Which of 17 crystals that contain lithium has a mean nearest-neighbour distance of 3.1869 Å, within 0.0600 Å? To answer this, we run PET-MAD-S 1.6 calculations in UPET, one candidate at a time. We already know the mean atomic mass of all candidates, as the following table shows.

```
candidate              mean atomic mass (u)
Li2Ag (P6/mmm)                        40.58
LiMgAlF6 (P312)                       19.14
Li2AlAg (F-43m)                       37.18
Li2AlInS4 (I-4)                       35.49
Na3LiI4 (R-3m)                        72.94
Li6AsP (P-6m2)                        18.44
Cs2LiGaF6 (P-3m1)                     45.65
NaLiTa2O4 (P-3m1)                     56.98
LiMgC12 (P6/mmm)                      12.53
LiHg2Bi (Heusler)                    154.28
LiAlPF (P6_3mc)                       20.97
Na2Li2AgBr2Cl3 (Imm2)                 43.39
LiLaNi (P-62m)                        68.18
Li2MgIn (Heusler)                     38.25
LiZnN (P-43m)                         28.78
Li4ScNbN4 (P2/m)                      22.16
LiAlH4 (I4_1/a)                        6.33
```

To choose the next candidate, I rely on earlier results for crystals that contain lithium: those with a higher mean atomic mass mostly have a larger mean nearest-neighbour distance. The search opens with LiAlPF, which gives 2.0722 Å. The value falls short of the target. We therefore try Na3LiI4, which has a higher mean atomic mass of 72.94 u, and obtain 3.1393 Å. This matches 3.1869 Å within the tolerance, so the search ends here after two runs.